Among 13 crystals that contain yttrium, I looked for one with a mean nearest-neighbour distance of 2.50 Å, give or take 0.03 Å. Each candidate was calculated separately with PBE in VASP. For each candidate, the mean atomic mass is already available:

| candidate | structure | mean atomic mass (u) |
|---|---|---|
| LaYN2 | P-1 | 63.96 |
| YPd2Sb2 | P4/nmm | 109.05 |
| YN | rock salt | 51.46 |
| YN | zinc blende | 51.46 |
| Y2ScAlO6 | Cm | 34.57 |
| LiYF4 | R-3m | 28.64 |
| KYNb2O6 | P4/mmm | 40.98 |
| YScSb4 | Amm2 | 103.48 |
| Lu2Y2S5O | C2 | 70.41 |
| LaLu2YO6 | P-3m1 | 67.38 |
| YNiSb | half-Heusler | 89.79 |
| YScO3 | P3m1 | 36.37 |
| YGaO3 | P3m1 | 41.33 |

Among crystals that contain yttrium, the earlier data show mean atomic mass and mean nearest-neighbour distance mostly rising together: a higher mean atomic mass usually means a larger mean nearest-neighbour distance. The choice of candidates follows that.

1. The first calculation is for YGaO3. It gives 2.00 Å.
2. Too low. Moving to a higher mean atomic mass, the next candidate is Lu2Y2S5O (70.41 u), which gives 2.49 Å.

This one meets the target of 2.50 Å, so the search ends here after two runs.